Which biaxial strain in the (0001) plane gives MnFe2Ni9 (P-3m1) the volume per atom we want?

The task is to find the biaxial strain in the (0001) plane at which MnFe2Ni9 (P-3m1) has a volume per atom of 11.685 Å³, within 0.040 Å³. I use PBE in VASP 6.6.1 for the calculations. You can choose among 0, +1.5, +3 and +4.5 %, since these are the settings at which runs can be done.

I begin with 0 %, which yields 11.200 Å³. The value so far is too low. Since stretching a crystal usually gives it more volume, I know which side to search on, and I try +1.5 % next. It gives 11.445 Å³.

According to a linear estimate from the last two runs, about +3.0 % should hit the target. The nearest available choice is +3 %. It yields 11.688 Å³. The result lies within the tolerance, so I am done after three runs.